The task is to locate the strain along [111] under uniaxial stress for which the band gap of PbTe (rock salt) equals 0.55 eV, with a tolerance of 0.02 eV. All runs use PBEsol in the unnamed plane-wave code. Calculations are available only at 0, +1.2, +2.4 and +3.6 %, so the question can be answered only for these settings.

The first run, at +3.6 %, gives 0.32 eV.

Because the opening run at the extreme end of the range already produced a value below the target, the search could move in one direction only. At +1.2 % the result was 0.55 eV.

This lies within the tolerance, and the search ends.